Using HSE06@PBE in GPAW, we look through 13 films with (010) faces one by one for an electron affinity of 2.69 eV, within 0.10 eV. For the structures, we used geometries relaxed with r2SCAN. The band gap of each candidate is already known from earlier calculations and is listed below.

```
candidate        crystal structure    film  band gap (eV)
ZnCdHgTe3(010)                Imm2   6.7 Å            1.9
Na5LiC6(010)                  Imm2  18.2 Å            4.5
Ga6As5P(010)                    Cm  11.9 Å            1.6
Y2Si2O7(010)                P2_1/c  10.8 Å            5.8
Li3Al2GaO6(010)               C2/m   4.3 Å            4.1
NaHO(010)                   P2_1/m   6.8 Å            4.3
K4HfCS6(010)                  Imm2  11.3 Å            2.8
HgP4(010)                   P2_1/c   7.8 Å            1.0
LiInSe2(010)                Pna2_1   4.2 Å            3.2
Al2GaSb3(010)                 Imm2  19.6 Å            1.2
GaAlAs2(010)                    Cm   6.0 Å            1.6
Na3PN2O6(010)                 Imm2  15.7 Å            4.2
MgCd2C3N6(010)                C2/m  10.3 Å            3.4
```

Among films with (010) faces, a larger band gap has mostly gone with a smaller electron affinity in earlier results. We use this to choose the next candidate. Starting with Al2GaSb3(010), the result is 3.83 eV. Since the value is too high, a crystal with a larger band gap comes next. That is K4HfCS6(010), at 2.8 eV, and it yields 2.70 eV. That matches the target of 2.69 eV, and the search stops after two runs.